In this example we search for a value of the share of Sb replaced by As. At that value, the shear modulus of InSb (zinc blende) should be 18.74 GPa, give or take 0.50 GPa. We use PET-OMat-S in UPET for every run. Keep in mind that only a few settings are available. They are 0, 25, 50, 75 and 100 %.

Let us start with 75 %. The result is 23.03 GPa.

The target is lower than this. With only one run, the direction is unknown. So we also calculate at 25 %, which yields 18.73 GPa.

The result is close enough to the target of 18.74 GPa. We can stop the search now.